We determine the biaxial strain in the (100) plane at which the band gap of ScBiO3 (Cc) reaches 2.42 eV within 0.02 eV, using PBEsol calculations in VASP 6.6.1. Calculations are available only at the following settings: -3.6, -2.4, -1.2 and 0 %.

The search starts at -2.4 %, giving 2.46 eV. This is above the target. A second run at -1.2 % establishes the direction and gives 2.55 eV. Since the previous step increased the deviation, the next setting is -3.6 %, on the other side, with 2.36 eV. No available setting reproduces 2.42 eV within the tolerance. The results for -3.6 % and -2.4 %, which are neighbours, lie on either side of it. Of the two, -2.4 % is closer, at 2.46 eV. A linear estimate between them gives about -2.9 %.